# Screening crystals of space group P6_3/mmc for a target Young's modulus

The search covers 13 crystals of space group P6_3/mmc and looks for a Young's modulus of 22 GPa, allowing 5 GPa. Candidates are calculated singly with PBEsol, using VASP 6.6.1.

For each candidate, the volume per atom is known from previous calculations. The values are as follows.

```
candidate,volume per atom (Å³)
LiTaTe2,21.98
Pb3BPO3,17.78
BaIn2P2,27.23
InCuO2,13.69
YAgO2,16.13
Ti2Zn,15.52
CaTe,38.61
CaAuSb,24.79
GaHgO2,13.07
TiAlAu,15.93
YP,27.04
La,34.12
Hf2AlN,15.37
```

For crystals of space group P6_3/mmc, a larger volume per atom has mostly been found together with a lower Young's modulus in earlier results. The search uses this to decide which candidate to calculate next.

The first calculation, for Ti2Zn, yields 128 GPa.

Since the result lies above the target, a crystal with a larger volume per atom is taken next: YP, at 27.04 Å³, which gives 51 GPa.

A linear estimate based on the last two results points to a volume per atom of about 31.38 Å³, so La, whose volume per atom of 34.12 Å³ is nearest among those left, is calculated next. It gives 46 GPa.

This is too high, so the next candidate should have a larger volume per atom. The choice is CaTe, whose volume per atom is 38.61 Å³, and it gives 21 GPa.

This crystal is therefore the one the search was looking for, and the search ends after four runs.